Change in volume per atom among cadmium-doped crystals

Our aim was to find a candidate among 10 cadmium-doped crystals with a change in volume per atom within 0.10 % of 1.17 %. The calculations were done one crystal at a time in MACE 0.3.16 with MACE-MPA-0+D3(BJ).

For each candidate, the distance to the site's neighbours is known from previous calculations:

| candidate | crystal structure | defect | mean distance to neighbours (Å) |
|---|---|---|---|
| LaYAl2O6 | R32 | Cd-doped, cell of 40 atoms | 2.173 |
| In2O3 | R-3c | Cd-doped, cell of 30 atoms | 2.322 |
| GaInS2 | P-6m2 | Cd-doped, cell of 32 atoms | 2.586 |
| Zn2GaNO2 | Cmc2_1 | Cd-doped, cell of 36 atoms | 2.192 |
| In2SeS | P-6m2 | Cd-doped, cell of 32 atoms | 2.686 |
| WS2 | P6_3/mmc | Cd-doped, cell of 24 atoms | 2.575 |
| AlIn5P6 | Pm | Cd-doped, cell of 24 atoms | 2.547 |
| Li4AgF5 | R-3m | Cd-doped, cell of 40 atoms | 2.442 |
| As2S3 | P2_1/c | Cd-doped, cell of 40 atoms | 2.570 |
| GaIn3Se3S | P3m1 | Cd-doped, +3% biaxial strain in the (0001) plane, cell of 32 atoms | 2.697 |

Earlier results for cadmium-doped crystals show that those with a larger distance to the site's neighbours mostly have a smaller change in volume per atom. We used this to guide which candidate to try. The first candidate is Cd-doped In2SeS, and its change in volume per atom comes out as 0.56 %. That falls short of the target. Moving to a smaller distance to the site's neighbours, we tried Cd-doped GaInS2 at 2.586 Å, which gives −0.83 %. This goes against the rule of thumb: Cd-doped GaInS2 takes us further from the target. Clearly the distance to the site's neighbours does not decide everything, so we continued. With the result too low, a smaller distance to the site's neighbours was called for, and Cd-doped In2O3 (2.322 Å) came next, giving 1.16 %. That is close enough, so this is the one.